# Finding the biaxial strain in the (10-10) plane that gives GaBO3 (R-3c) the wanted minimum direct gap

Using HSE06@PBE in GPAW 26.7.0, I search for the biaxial strain in the (10-10) plane at which the minimum direct gap of GaBO3 (R-3c) equals 5.898 eV, within 0.030 eV. Before these calculations, I relaxed the crystal structures with r2SCAN. I can only run the calculation at the following settings: 0, +1, +2 and +3 %.

I begin at +2 %, which gives 5.711 eV. The value is too low. With only one run I cannot tell in which direction to move, so I try +1 % next and obtain 5.917 eV.

With this I have reached 5.898 eV within the tolerance, after two runs in all. To hit 5.898 eV exactly, interpolation between the runs points to about +1.09 %.